### A survey of crystals of space group P4/mmm for a chosen elastic constant C11

Our goal is an elastic constant C11 of 233.1 GPa, within 7.0 GPa, and the candidates are 10 crystals of space group P4/mmm. Each is calculated separately with r2SCAN using the unnamed plane-wave code. Before the search begins, it helps to recall the mean nearest-neighbour distance of each candidate, which earlier calculations have already provided. These values are given in the following table.

```json
[
  {"candidate": "MgZr2BrN3", "mean nearest-neighbour distance (Å)": 2.2391},
  {"candidate": "ZrAl6W", "mean nearest-neighbour distance (Å)": 2.7303},
  {"candidate": "MgZr2N3Cl", "mean nearest-neighbour distance (Å)": 2.2134},
  {"candidate": "Sc3AlN4", "mean nearest-neighbour distance (Å)": 2.1185},
  {"candidate": "Ta2Al5Rh", "mean nearest-neighbour distance (Å)": 2.7203},
  {"candidate": "SrCaSn2O6", "mean nearest-neighbour distance (Å)": 2.1808},
  {"candidate": "V2SiC", "mean nearest-neighbour distance (Å)": 2.2638},
  {"candidate": "Ta2SiC", "mean nearest-neighbour distance (Å)": 2.4045},
  {"candidate": "Nb2SiC", "mean nearest-neighbour distance (Å)": 2.4146},
  {"candidate": "TiInN2", "mean nearest-neighbour distance (Å)": 2.2136}
]
```

For crystals of space group P4/mmm, earlier results suggest that the mean nearest-neighbour distance and the elastic constant C11 tend to move in opposite directions: a larger mean nearest-neighbour distance mostly comes with a lower elastic constant C11. This guides the choice of candidates.

The search begins with MgZr2BrN3, which yields 353.4 GPa.

Because the last value is too high, the next candidate should have a larger mean nearest-neighbour distance. ZrAl6W, at 2.7303 Å, is chosen and yields 227.2 GPa.

With that, the search is over, since this crystal matches the target within the tolerance after two runs.